### Adjusting biaxial strain in the (0001) plane to reach a set density for GaInP2 (P3m1)

This report covers a search for the biaxial strain in the (0001) plane that gives GaInP2 (P3m1) a density of 4.362 g/cm³ within 0.010 g/cm³, based on PET-OMat-S calculations in UPET. Runs can only be made at the following settings: -1.5, -0.75, 0, +0.75 and +1.5 %.

The initial calculation is made at 0 % and returns 4.327 g/cm³. The result so far is too low, and stretching a crystal usually lowers its density. On that basis the search continues with -0.75 %, which returns 4.381 g/cm³. The target of 4.362 g/cm³ lies between the results for -0.75 % and 0 %, which are neighbouring settings, but neither result falls within tolerance. The closest is -0.75 %, at 4.381 g/cm³. Linear interpolation between the two reaches the target at about -0.49 %. The search ends without a matching setting.